# Searching films with (11-20) faces that contain arsenic for a target surface energy

We calculate the surface energy of 17 films with (11-20) faces that contain arsenic one after another, with MACE-MPA-0+D3(BJ) in MACE, until one lands within 0.010 J/m² of 0.754 J/m².

Each candidate already has a calculated mean nearest-neighbour distance. The values are these:

| candidate | crystal structure | film | mean nearest-neighbour distance (Å) |
|---|---|---|---|
| In3AsP2(11-20) | P3m1 | 6.2 Å | 2.544 |
| AlGaInAs3(11-20) | P3m1 | 6.1 Å | 2.467 |
| In2SbAs(11-20) | R3m | 6.8 Å | 2.675 |
| In4AsP3(11-20) | R3m | 10.5 Å | 2.542 |
| Al3As2P(11-20) | P3m1 | 8.0 Å | 2.377 |
| In5As3P2(11-20) | R3m | 6.4 Å | 2.577 |
| BeSnAs2(11-20) | R3m | 6.0 Å | 2.348 |
| GaIn4As5(11-20) | R3m | 4.2 Å | 2.558 |
| AlAs(11-20) | wurtzite | 12.0 Å | 2.433 |
| Al3InSb3As(11-20) | R3m | 17.3 Å | 2.576 |
| In5Sb2AsP2(11-20) | R3m | 8.7 Å | 2.621 |
| Ga4InAs2P3(11-20) | R3m | 4.0 Å | 2.366 |
| Ga2In3As3P2(11-20) | R3m | 8.4 Å | 2.466 |
| Al3Sb2As(11-20) | P3m1 | 10.6 Å | 2.532 |
| AlInAs2(11-20) | P3m1 | 10.4 Å | 2.495 |
| Al2GaAsP2(11-20) | P3m1 | 3.9 Å | 2.328 |
| ZnAl4As4Se(11-20) | R3m | 4.0 Å | 2.413 |

Among films with (11-20) faces that contain arsenic, earlier results show that a larger mean nearest-neighbour distance mostly goes with a lower surface energy. This guides the choice.

The candidate In4AsP3(11-20) goes first and gives 0.741 J/m².

The value is too low. Next comes Al3Sb2As(11-20), with a smaller mean nearest-neighbour distance of 2.532 Å, and it gives 0.735 J/m².

Contrary to the guide, the result for Al3Sb2As(11-20) drifts from the target. The mean nearest-neighbour distance is only part of the picture. Since the value is too low, we choose AlGaInAs3(11-20), whose mean nearest-neighbour distance is smaller at 2.467 Å. Its result is 0.755 J/m².

This is the crystal sought. The search takes three runs in all.